For La2MnNiS6 (Fm-3m), we search for the pressure that yields a mean nearest-neighbour distance of 2.4639 Å within 0.0040 Å, running PET-OMat-S calculations in UPET. Only the settings 0, 2.5, 5 and 7.5 GPa enter the calculations, so the answer must come from among them.

We begin at 0 GPa and obtain 2.4722 Å.
The search now has a value that is too high. Because pressure usually brings the atoms closer together, it turns to 5 GPa, and this run produces 2.4319 Å.
The target sits between the values at 0 GPa and 5 GPa. The intermediate setting 2.5 GPa gives 2.4514 Å.
No available setting meets the target. The target of 2.4639 Å lies between the results for 0 GPa and 2.5 GPa, which are neighbours, and 0 GPa comes closest with 2.4722 Å. Linear interpolation between them places the target near 1.0 GPa.